### A target defect formation energy among molybdenum vacancies

I look for a defect formation energy of 4.96 eV, within 0.10 eV, among 9 molybdenum vacancies. The calculations are done with rev-vdW-DF2 in VASP 6.6.1, one crystal at a time.

Earlier calculations give me the outward shift of the neighbours for each candidate, as follows.

```json
[
  {"candidate": "WMoTe2SeS", "crystal structure": "P3m1", "defect": "Mo vacancy (next to 3 Se and 3 Te), cell of 35 atoms", "mean outward shift of neighbours (Å)": -0.04},
  {"candidate": "Mo4Te2SeS5", "crystal structure": "P3m1", "defect": "Mo vacancy (site 4 of 4), cell of 35 atoms", "mean outward shift of neighbours (Å)": 0.03},
  {"candidate": "VMoSe2S2", "crystal structure": "P3m1", "defect": "Mo vacancy, cell of 23 atoms", "mean outward shift of neighbours (Å)": -0.02},
  {"candidate": "WMo3Se8", "crystal structure": "P-6m2", "defect": "Mo vacancy (site 1 of 2), cell of 35 atoms", "mean outward shift of neighbours (Å)": -0.01},
  {"candidate": "VMoTe4", "crystal structure": "P-6m2", "defect": "Mo vacancy, cell of 23 atoms", "mean outward shift of neighbours (Å)": -0.07},
  {"candidate": "TaMoSe4", "crystal structure": "P-6m2", "defect": "Mo vacancy, cell of 23 atoms", "mean outward shift of neighbours (Å)": 0.00},
  {"candidate": "WMoTe3Se", "crystal structure": "P3m1", "defect": "Mo vacancy, cell of 23 atoms", "mean outward shift of neighbours (Å)": -0.03},
  {"candidate": "TiMo3S8", "crystal structure": "P-6m2", "defect": "Mo vacancy (site 1 of 2), cell of 35 atoms", "mean outward shift of neighbours (Å)": 0.06},
  {"candidate": "WMoS4", "crystal structure": "P-6m2", "defect": "Mo vacancy, cell of 23 atoms", "mean outward shift of neighbours (Å)": -0.01}
]
```

Earlier results tell me that, for molybdenum vacancies, the defect formation energy mostly follows the outward shift of the neighbours. This guides which candidate I try next.

My first choice is the Mo vacancy in Mo4Te2SeS5, with a result of 5.37 eV. The result is too high. The next candidate should have a smaller outward shift of the neighbours, so I take the Mo vacancy in TaMoSe4, with 0.00 Å, and obtain 5.01 eV. The Mo vacancy in TaMoSe4 meets the target of 4.96 eV with 5.01 eV, after two runs.